The question here is which biaxial strain in the (111) plane sets the maximum zone-centre phonon frequency without LO shift of CdS (zinc blende) to 236.1 cm⁻¹, within 0.8 cm⁻¹, and we answer it with PBEsol calculations in VASP. Only the settings -0.75, 0, +0.75 and +1.5 % are open to calculation.

The search begins at 0 %, where the result is 234.7 cm⁻¹. The value is too low. With only one run we cannot tell the direction, so we try +0.75 % as well and obtain 231.1 cm⁻¹.

This moves away from the target, so the next run lies on the other side, at −0.75 %. It gives 238.6 cm⁻¹. Neither −0.75 % nor 0 % gives a result within the tolerance, although the target of 236.1 cm⁻¹ lies between them and no setting exists in between. The nearest result belongs to 0 %, with 234.7 cm⁻¹, and a straight line through both results meets the target at approximately −0.27 %.

The following table gathers all runs from this section in the order of their execution.

```
strain (%)  max. phonon at Γ, no LO shift (cm⁻¹)
0                                          234.7
0.75                                       231.1
−0.75                                      238.6
```